Finding the pressure that gives ZrTiO4 (R-3m) a target minimum direct gap

We search for the pressure at which the minimum direct gap of ZrTiO4 (R-3m) reaches 2.420 eV within 0.005 eV, computing each run with LAK in VASP. A relaxation with PBEsol precedes these calculations and fixes the structures. Runs are possible only at 0, 3, 6 and 9 GPa, and the search therefore stays within this set.

We begin with a run at 0 GPa. It gives 2.386 eV. The first run uses the outermost setting and returns a value that is too low, so every remaining candidate lies on one side of it. The next run uses 3 GPa and gives 2.421 eV. The value falls within the tolerance. We stop the search.